## Searching crystals that contain tin for a wanted electronic permittivity

I want to find which of 10 crystals that contain tin has an electronic permittivity of 3.88, within 0.10. I calculate the electronic permittivity one candidate at a time with PBEsol in Quantum ESPRESSO.

From earlier calculations I already have the minimum direct gap for every candidate, listed below.

| candidate | structure | minimum direct gap (eV) |
|---|---|---|
| SrSnO3 | R-3 | 3.2 |
| Cs2SnF6 | Fm-3m | 5.7 |
| CaSnO3 | R-3 | 3.4 |
| Si3SnC4 | P3m1 | 2.5 |
| SnSiO4 | I-4 | 3.5 |
| HfSnS4 | I-4 | 1.7 |
| Tl2SnCl6 | Fm-3m | 2.3 |
| Ca6SnO8 | Fm-3m | 3.3 |
| TiSnO4 | F-43m | 3.9 |
| SnO2 | C222_1 | 2.2 |

Earlier results for crystals that contain tin show that those with a larger minimum direct gap mostly have a lower electronic permittivity. I use this to guide the choice. The first candidate is Tl2SnCl6, and its electronic permittivity comes out as 4.06. Too high, so I move to a larger minimum direct gap and pick SrSnO3 (3.2 eV). The result is 3.86. This is the crystal I was looking for.